Among 15 films with (10-10) faces, the crystal with a surface energy of 3.07 J/m², within 0.10 J/m², was searched for by calculating candidates individually with PET-OMAD-S in UPET 0.3.1.

The mean nearest-neighbour distance of each candidate, as obtained in earlier calculations, appears in the table below.

| candidate | crystal structure | film | mean nearest-neighbour distance (Å) |
|---|---|---|---|
| PdIr5(10-10) | P-3m1 | 9.4 Å | 2.629 |
| AuSn(10-10) | NiAs type | 3.8 Å | 2.776 |
| BP(10-10) | wurtzite | 11.0 Å | 1.909 |
| CuAu2Sn3(10-10) | P-3m1 | 11.1 Å | 2.673 |
| RhB(10-10) | NiAs type | 8.7 Å | 2.065 |
| BN(10-10) | wurtzite | 11.1 Å | 1.509 |
| Nb2CN(10-10) | R-3m | 5.4 Å | 2.030 |
| MoB2(10-10) | P6_3/mmc | 10.1 Å | 1.905 |
| Hf2CN(10-10) | P-3m1 | 5.4 Å | 2.195 |
| TiNbC2(10-10) | R-3m | 4.5 Å | 2.041 |
| CdTe(10-10) | wurtzite | 15.9 Å | 2.778 |
| MgAl(10-10) | R-3m | 9.6 Å | 2.851 |
| InCuO2(10-10) | R-3m | 4.8 Å | 1.867 |
| RhTe2(10-10) | CdI2 type | 10.2 Å | 2.595 |
| AuPd2Te6(10-10) | P-31m | 12.3 Å | 2.647 |

For films with (10-10) faces, previous calculations indicate that those with a larger mean nearest-neighbour distance mostly have a lower surface energy, and the next candidate was chosen on this basis.

For the first candidate, Hf2CN(10-10), the calculation gave 2.25 J/m². With the result below the target, the search moved to MoB2(10-10), whose mean nearest-neighbour distance is smaller at 1.905 Å, and obtained 3.09 J/m². This crystal thus satisfies the target of 3.07 J/m² and concludes the search.